Goal: a volume per atom of 13.306 Å³, within 0.300 Å³, among 12 crystals of three elements. Candidates are calculated singly with LDA in Quantum ESPRESSO. Each candidate comes with its mean atomic mass, which is already known:

| candidate | structure | mean atomic mass (u) |
|---|---|---|
| Sc3NiPt2 | P-3m1 | 97.29 |
| NbAl2Ir | P4/mmm | 84.77 |
| In5BN6 | P31m | 55.75 |
| LaTaO4 | P2/c | 63.98 |
| Hf3TiN4 | Imm2 | 79.92 |
| Cd2TeS | P3m1 | 96.12 |
| IrWO4 | Cmmm | 73.34 |
| ScBN2 | P-6m2 | 20.95 |
| LaInO3 | R-3c | 60.35 |
| NaBiO3 | R3c | 55.99 |
| MgSiO3 | R-3 | 20.08 |
| Mn3NiN | Pm-3m | 47.50 |

The choice of candidate rests on a trend from earlier results for crystals of three elements. Those with a higher mean atomic mass mostly show a larger volume per atom.

Starting with NaBiO3, the volume per atom comes out as 12.847 Å³. The value falls short of the target. A crystal with a higher mean atomic mass is next, LaTaO4 with 63.98 u, and it gives 13.227 Å³. This crystal is the one sought, and the search ends.